Using PET-OMat-S in UPET, we searched for the pressure at which the volume per atom of FeRuSb2O6 (C2/m) came to 13.3 Å³, within 0.1 Å³. Calculations could be done only for the settings 0, 5, 10 and 20 GPa, and no values between or beyond these were available.

The first setting tried was 5 GPa, and the result was 12.5 Å³. At this point the value was too low. From physics, pressure lowers the volume per atom. Following this, 0 GPa was run next and gave 13.3 Å³. As this was close enough to 13.3 Å³, the search was finished.